### Steering the net spin moment per atom of MgFeB4 (P6/mmm) with the thickness of a film with (11-20) faces

At what thickness of a film with (11-20) faces does the net spin moment per atom of MgFeB4 (P6/mmm) reach 0.142 μB, within 0.009 μB? Calculations with PBE in VASP answer the question. Runs were possible at a fixed set of values, namely 4.5, 6, 7.5 and 9 Å.

At 6 Å, the first calculation yields 0.113 μB. The result lies below the target. A second run, at 9 Å, is needed to find the direction. It yields 0.239 μB.

The target lies between the results at 6 Å and 9 Å. So the next run is at 7.5 Å, between the two. It gives 0.139 μB. That is within the tolerance, so the search ends here.

All of the calculations described so far appear below. They are listed in the order they were run.

| thickness (Å) | net moment per atom (μB) |
|---|---|
| 6 | 0.113 |
| 9 | 0.239 |
| 7.5 | 0.139 |